We seek, among 11 crystals of four elements, a crystal whose elastic constant C44 equals 59 GPa to within 5 GPa, calculating the elastic constant C44 of each candidate in turn with UPET 0.3.1 using PET-OMat-S.

As a starting point, the mean nearest-neighbour distance of every candidate is available from earlier calculations, and these values are given in the following table.

| candidate | structure | mean nearest-neighbour distance (Å) |
|---|---|---|
| Al3CuPtRh3 | P4mm | 2.58 |
| Cs2MgPbBr6 | P4/mmm | 3.01 |
| Ti5TaSi2C4 | P-3m1 | 2.22 |
| Zn3Hg5Se7S | R3m | 2.58 |
| ZrTi2Nb2N5 | R3m | 2.19 |
| LiLa2NiSb4 | P-4m2 | 2.93 |
| Be5Hg2TeS6 | R3m | 2.21 |
| Ga3BiSbP | P3m1 | 2.56 |
| GaCu4AsO8 | I-4m2 | 1.85 |
| ZrTi3Nb2N6 | P4/mmm | 2.13 |
| Cd2HgTe2S | P3m1 | 2.72 |

The choice of candidates was guided by earlier results for crystals of four elements, in which a larger mean nearest-neighbour distance is mostly accompanied by a lower elastic constant C44.

The first candidate is Zn3Hg5Se7S, whose elastic constant C44 comes out as 17 GPa.

As the result falls short of the target, the search turns to a crystal with a smaller mean nearest-neighbour distance, namely Ti5TaSi2C4 (2.22 Å), and obtains 142 GPa.

A straight line through the last two results puts the target at a mean nearest-neighbour distance of about 2.46 Å. Of the remaining candidates, Ga3BiSbP comes nearest with 2.56 Å, and it gives 24 GPa.

In this case the search was unsuccessful. Its guiding rule and the data gathered indicate that the wanted crystal would have a mean nearest-neighbour distance between 2.22 Å and 2.56 Å. Because no untested candidate lies within that interval, the search stopped at this point, with Ga3BiSbP's value of 24 GPa as the nearest result.